# Crystals that contain boron: selection by elastic constant C13

The elastic constant C13 of 10 crystals that contain boron is calculated one by one with PET-MAD-S 1.6 (UPET 0.3.1) until one reaches 35 GPa within 3 GPa.

Formation energy for each candidate, from earlier calculations:

| candidate | formation energy (eV/atom) |
|---|---|
| AlBSbP (P3m1) | -0.1521 |
| Al5BP2N4 (P3m1) | -1.0691 |
| Al2BSbP2 (P3m1) | -0.3562 |
| Na2AlBC2 (P-6m2) | 0.2483 |
| B5P2N3 (R3m) | -0.5166 |
| B5SbAsP3 (R3m) | -0.1637 |
| B2CS (R3m) | -0.1987 |
| GaBN2 (P3m1) | -0.5939 |
| Ga6BSb7 (R3m) | -0.0883 |
| InBSbP (R3m) | 0.0118 |

Guide for the search: in earlier results for crystals that contain boron, elastic constant C13 mostly falls as formation energy rises, a higher formation energy going with a lower elastic constant C13.

Began with GaBN2, which gives 121 GPa. Too high, so the search moves to a higher formation energy. Na2AlBC2, with 0.2483 eV/atom, gives 0 GPa. Estimate by straight line: formation energy ≈ 0.0047 eV/atom. Next InBSbP (0.0118 eV/atom): 36 GPa. This crystal fits. No further candidates checked.